**Finding the biaxial strain in the (0001) plane that gives Si6GeSn (R3m) a target density**

For Si6GeSn (R3m), I searched for the biaxial strain in the (0001) plane that brings the density to 3.197 g/cm³ ± 0.009 g/cm³. All runs used PBE in GPAW. My runs are restricted to a fixed set of settings, namely 0, +1.2, +2.4 and +3.6 %.

I began with a run at 0 %, which gave 3.315 g/cm³. The value so far is too high. Since stretching a crystal usually lowers its density, I moved to +1.2 %, which gave 3.252 g/cm³.

From a straight line through the last two runs I expected the target near +2.2 %. The run at +2.4 %, the nearest setting, gave 3.192 g/cm³. The result lies within the tolerance of the target, so no further runs are needed.

Below I list the complete set of runs described so far, ordered as they were made.

```
strain (%)  density (g/cm³)
0                     3.315
1.2                   3.252
2.4                   3.192
```